# Finding a crystal with a given elastic constant C12 among crystals of space group R-3m that contain oxygen

This page records a search among 10 crystals of space group R-3m that contain oxygen for an elastic constant C12 of 123.83 GPa, with a tolerance of 5.00 GPa. Each candidate is calculated in turn with MACE-MPA-0 in MACE.

Earlier calculations give the following formation energies for the candidates.

| candidate | formation energy (eV/atom) |
|---|---|
| TiNbO4 | −2.692 |
| Mg2ZnCdO4 | −2.031 |
| ZrNbO4 | −2.934 |
| Zn2Al3GaO8 | −2.559 |
| HfNbO4 | −3.045 |
| K2SrC2O6 | −2.176 |
| Zn2AlGa3O8 | −2.138 |
| Zr3HfO8 | −3.504 |
| Sn2SO3 | −1.280 |
| Ca2MgP2O8 | −2.862 |

For crystals of space group R-3m that contain oxygen, previous results suggest that the elastic constant C12 is usually lower when the formation energy is higher. This steers the search. We start with Mg2ZnCdO4, which gives 96.85 GPa. Too low, then, so we look for a lower formation energy and pick Zn2AlGa3O8 (−2.138 eV/atom). The result is 121.07 GPa. This is the crystal in question, found after two runs.